The task is to find the biaxial strain in the (0001) plane at which Na2SeO3 (P321) has a volume per atom of 15.163 Å³, to within 0.030 Å³. Calculations with PET-OMat-S, run in UPET, are used for this. Runs can be carried out at 0, +0.75, +1.5 and +2.25 %, and at no other setting.

The search starts at 0 %. The result there is 14.986 Å³. The current value is too low, and stretching a crystal usually gives it more volume. Accordingly, +1.5 % is chosen next. It gives 15.330 Å³. The last two results, joined by a straight line, meet the target at about +0.77 %. At +0.75 %, the available setting closest to this, the result is 15.161 Å³. This agrees with the target of 15.163 Å³ to within the tolerance, which ends the search after three runs.